**The mean nearest-neighbour distance of HfTi3Si2Ge2 (Pm) as a function of strain along [100] under uniaxial stress**

We determine the strain along [100] under uniaxial stress at which the mean nearest-neighbour distance of HfTi3Si2Ge2 (Pm) reaches 2.5400 Å, within 0.0010 Å, using r2SCAN calculations in VASP 6.6.1. Calculations are available only at -3.6, -2.4, -1.2 and 0 %.

The calculation at 0 %, the starting point, gives 2.5491 Å. The value so far is too high. Since stretching a crystal usually moves its atoms apart, the next run used −2.4 %, which gave 2.5288 Å.

A straight line through the two most recent points meets the target near −1.1 %. The run at −1.2 %, the nearest possible setting, yields 2.5396 Å. This result lies within the tolerance, which ends the search after three runs.

In order of execution, the runs are as follows.

| strain (%) | mean nearest-neighbour distance (Å) |
|---|---|
| 0 | 2.5491 |
| −2.4 | 2.5288 |
| −1.2 | 2.5396 |